Which biaxial strain in the (110) plane brings the mean nearest-neighbour distance of La6InCdC2 (P4/mmm) to 2.7989 Å, within 0.0005 Å, can be answered with MACE-MPA-0 calculations in MACE 0.3.16, and that is what was done here. Runs are only possible at 0, +0.8, +1.6 and +2.4 %, so the answer has to come from one of those settings.

The search begins at +1.6 %, which gives 2.8059 Å. The value so far is too high, and since stretching a crystal usually moves its atoms apart, the next setting to try is +0.8 %, which gives 2.8041 Å. The direction was right, but the step was too small. Going further, to 0 %, yields 2.7991 Å. That falls within the tolerance, so no further runs are needed.